**Matching a target band gap in MgTe (wurtzite) by varying the thickness of a film with (10-10) faces**

For MgTe (wurtzite), the aim is a band gap of 2.441 eV within 0.010 eV. The thickness of a film with (10-10) faces is varied, and each setting is calculated with PBE in GPAW. We were able to run the calculations at 4, 8, 12 and 16 Å, and at no other settings.

A first calculation at 4 Å gives a value of 2.861 eV. The starting setting was at one end of the range, and the value it produced is too high. This leaves only settings on one side to try. We therefore continue with 12 Å, which yields 2.438 eV. This is within the tolerance, and the search ends with two runs in total.